# Searching crystals that contain oxygen for a target mean nearest-neighbour distance

The target is a mean nearest-neighbour distance of 1.792 Å, with a tolerance of 0.020 Å. There are 13 crystals that contain oxygen to choose from. Each mean nearest-neighbour distance comes from a PET-OMat-S+D3(BJ) calculation in UPET. Below is the mean atomic mass of each candidate, known before the search.

| candidate | mean atomic mass (u) |
|---|---|
| MgZn3O4 (Pc) | 36 |
| LaLuAl2O6 (P-3m1) | 46 |
| Ag4WO4 (I4/mmm) | 75 |
| Sr2HfO4 (Pbam) | 60 |
| VOF3 (P2_1/c) | 25 |
| SrLaGaO4 (I4mm) | 51 |
| TiPb9O11 (P4) | 99 |
| Zr2HfSiO8 (C2/m) | 43 |
| LiO (P6_3/mmc) | 11 |
| KLaTi2O6 (P4/mmm) | 37 |
| HfSi2O6 (C222) | 37 |
| Mg4ZnO5 (I4/mmm) | 24 |
| SrSnO3 (cubic perovskite) | 51 |

Earlier results for crystals that contain oxygen show a trend. Those with a higher mean atomic mass mostly have a larger mean nearest-neighbour distance. This trend guides the choice of candidates.

The first crystal tried is Sr2HfO4, with a mean nearest-neighbour distance of 2.210 Å.

The value exceeds the target. The search moves to a lower mean atomic mass. Mg4ZnO5 has 24 u and gives 2.104 Å.

The value is too high. The next crystal, LiO, has a lower mean atomic mass of 11 u. The result is 1.786 Å.

This matches the target of 1.792 Å within the tolerance. The search ends with this crystal.